### The pressure at which NiRuSi2 (P4/mmm) reaches a target lattice parameter c

The question is which pressure gives NiRuSi2 (P4/mmm) a lattice parameter c of 5.5510 Å, within 0.0020 Å. It is answered by calculations with PBE, carried out in VASP 6.6.1. Calculations are available only at the following settings: 0, 1.5, 3 and 6 GPa.

The first run, at 3 GPa, gives 5.5401 Å.
Because pressure usually shortens the lattice parameters, a value that is too low points the search towards 0 GPa, where the result is 5.5639 Å.
A straight line through the last two runs reaches the target at about 1.6 GPa. The nearest available setting is 1.5 GPa, which gives 5.5518 Å.
The result agrees with the target of 5.5510 Å within the tolerance, so the search stops here.